We sought the strain along [1-100] under uniaxial stress at which the mean nearest-neighbour distance of NaAg4Sb2 (R-3m) reaches 2.8602 Å, within 0.0009 Å, using PBEsol calculations in VASP. Runs can be carried out only at -1.5, 0, +1.5 and +3 %, with no intermediate settings.

At 0 %, the initial run returns 2.8564 Å.

It is known that stretching a crystal usually moves its atoms apart. As the value reached so far is too low, the search moves to the side this points to, where +1.5 % gives 2.8575 Å.

The last step went in the right direction but not far enough, so we continued further to +3 %, which gives 2.8605 Å.

This agrees with the target of 2.8602 Å within the tolerance, and the search therefore ends here.

An exact value of 2.8602 Å would correspond, by interpolation, to about +2.85 %.